This search runs through 14 crystals that contain indium, one calculation at a time, until one has an effective hole mass of 1.5 mₑ, within 0.1 mₑ. All calculations use r2SCAN+rVV10 in VASP. Before these calculations, each structure was relaxed with another method, PBEsol.

Earlier calculations already provide the band gap of each candidate, as listed below.

| candidate | structure | band gap (eV) |
|---|---|---|
| AlIn3SbAs3 | Pmm2 | 0.429 |
| InBN2 | Pmn2_1 | 1.444 |
| AlIn2AsP2 | P3m1 | 1.510 |
| AlInO3 | P6_3/mmc | 2.957 |
| AlInAg2Te4 | I-4 | 1.050 |
| AgInTe2 | I-42d | 0.525 |
| AlInCu2Te4 | I-4 | 0.997 |
| ScInSi2O7 | C2 | 4.241 |
| LuGa2InO6 | P-3m1 | 2.507 |
| SrLaInO4 | I4mm | 3.273 |
| Y2ScInN4 | R3m | 1.221 |
| ScInSe3 | P6_3/mmc | 0.567 |
| YSc2In2N5 | Cm | 1.613 |
| AlGa3In2P6 | Cm | 1.651 |

Previous results for crystals that contain indium point to a pattern. Those with a larger band gap tend to have a larger effective hole mass, and this pattern steers the search. We start with ScInSi2O7. Its effective hole mass is 2.3 mₑ. The result is above the target. Turning to a crystal with a smaller band gap, we pick AlInO3 (2.957 eV) and get 1.5 mₑ. This is close enough to the target of 1.5 mₑ, so this crystal is the one the search was looking for, found after two runs.